The biaxial strain in the (001) plane at which HfTiCN (P4/mmm) reaches a given mean nearest-neighbour distance

This part of the data set asks at which biaxial strain in the (001) plane the mean nearest-neighbour distance of HfTiCN (P4/mmm) reaches 2.2057 Å, within 0.0009 Å. The answer comes from calculations with MACE-MPA-0 in MACE. Within this data set, results can only be looked up at 0, +0.75, +1.5 and +2.25 %.

The search starts at 0 %, where the result is 2.2248 Å. The first run used a setting at one end of the available range, and its value came out too high. Only settings on one side of it remain, so the next run uses +0.75 %. It gives 2.2182 Å.

A straight line through the last two runs reaches the target at about +2.17 %. The nearest available setting is +2.25 %, which gives 2.2060 Å. That lies close enough to the target of 2.2057 Å, so no further runs are needed.